At which pressure does the minimum direct gap of BN (zinc blende) reach 11.167 eV, within 0.010 eV? This is answered by calculations with G0W0@PBE in ABINIT. All calculations used structures previously relaxed with PBEsol. For this question, the available settings are 0, 4, 8 and 16 GPa only.

Starting at 4 GPa, the calculation gives 11.105 eV. This is too low. One run does not show which direction to take, so a second run is made at 0 GPa, giving 11.041 eV. From a linear estimate based on the last two runs, the target should be reached at roughly 7.9 GPa. The nearest available setting is 8 GPa, so the next run is made there. It gives 11.165 eV. The target is reached within the tolerance after three runs, and the search ends here.

The table below lists all runs described above, in the order in which they were made.

| pressure (GPa) | minimum direct gap (eV) |
|---|---|
| 4 | 11.105 |
| 0 | 11.041 |
| 8 | 11.165 |